We want to find the biaxial strain in the (001) plane at which SiGe2SnO8 (Pm) has a strain normal to the plane of 0.72 %, within 0.09 %. To find it, we use calculations with rigid-ion Morse, carried out in LAMMPS. Calculations are available only at the following settings: -1, -0.5, +0.5 and +1 %.

We start at −0.5 % and obtain 0.45 %. The value so far is too low. Since a crystal that is stretched in a plane usually gets thinner across it, the next setting should lie on the side this indicates, so we try −1 %. It gives 0.90 %. The search ends without a matching setting. Between −1 % and −0.5 %, which lie next to each other, the result passes through 0.72 %, but neither of them comes within the tolerance. Of the two, −1 % is closer, with 0.90 %. Interpolating linearly, the target would be reached at about −0.80 %.